There are 10 crystals that contain ruthenium to choose from. We look for one with a formation energy of −1.3302 eV/atom, within 0.0800 eV/atom, calculating one candidate at a time with PBE in Quantum ESPRESSO 7.5. For each candidate, the mean atomic mass is known in advance, as listed below.

```
candidate   structure  mean atomic mass (u)
CuRu             C2/m                    82
NaLaRu2O6       I-42m                    46
TiV2RuO6           R3                    35
RbLaRu2O6      P4/mmm                    52
NiIrRu2Ge2      P-4m2                   100
NaRu2BiO6        P4mm                    53
PdRuSi4        P4/mmm                    53
IrRu2            Immm                   131
Sr2RuSnO6      P4/mbm                    49
RuWO4            Cmmm                    58
```

Earlier work on crystals that contain ruthenium shows a common tendency. Those with the higher mean atomic mass mostly also have the higher formation energy. The next candidate is chosen with this in mind.

A first calculation for Sr2RuSnO6 gives a formation energy of −1.9689 eV/atom.

The next candidate, CuRu, has a higher mean atomic mass of 82 u, since the last result was too low. It gives 0.2135 eV/atom.

A linear estimate gives a mean atomic mass of about 59 u for the target. Of the candidates left, RuWO4 lies closest, at 58 u. It gives −1.4923 eV/atom.

After three runs, the search has not found the wanted crystal. The results and the guiding rule place its mean atomic mass between 58 u and 82 u, with −1.3302 eV/atom as the aim. No untried candidate falls in this interval. The nearest value came from RuWO4, with −1.4923 eV/atom.